This search asks at which pressure the density of WMoO6 (P4/mmm) reaches 5.72 g/cm³, within 0.01 g/cm³. PBE calculations in GPAW 26.7.0 answer it. A run is possible at 0, 2.5, 5, 7.5 and 10 GPa, and at no setting in between or beyond.

The first run, at 2.5 GPa, gives 5.66 g/cm³. The value so far is too low. Since pressure raises the density, the search moves to 5 GPa, which gives 5.72 g/cm³. With this result inside the tolerance, the search is complete.